**Searching crystals of three elements for a given Young's modulus**

The search covers 13 crystals of three elements. Goal: a Young's modulus of 205.66 GPa, within 3.00 GPa. Each candidate is run separately with MEAM in LAMMPS.

Candidates and their volume per atom, from earlier calculations:

| candidate | structure | volume per atom (Å³) |
|---|---|---|
| MnFe2Ni3 | P4/mmm | 11.56 |
| Fe3Co3Ni4 | P4mm | 11.32 |
| MnFeCo2 | P2/m | 11.39 |
| MnFe2Co2 | C2/m | 11.53 |
| MnFe2Ni9 | Cmmm | 11.26 |
| MnFe2Co3 | Cmmm | 11.56 |
| MnFe2Co | P4mm | 11.64 |
| Fe7Co4Ni3 | P4/mmm | 11.58 |
| Fe3CoNi | Fmm2 | 11.50 |
| Mn4FeCo3 | P4/mmm | 11.52 |
| MnCo2Ni | Pmma | 11.22 |
| Mn2FeNi5 | Pmmm | 11.44 |
| FeCoNi6 | Cmmm | 11.12 |

The choice rests on earlier results for crystals of three elements. There, the Young's modulus is mostly lower where the volume per atom is larger. A first run on MnFe2Co returns a Young's modulus of 172.42 GPa. Too low. A crystal with a smaller volume per atom comes next: Mn2FeNi5, at 11.44 Å³. It gives 181.68 GPa. Below target, so MnFe2Ni9 is chosen for its smaller volume per atom of 11.26 Å³. It yields 219.08 GPa. A straight line through the last two results puts the target at a volume per atom of about 11.32 Å³. Closest among those left is Fe3Co3Ni4 (11.32 Å³), which gives 205.13 GPa. Done in four runs: this crystal is the one that was looked for.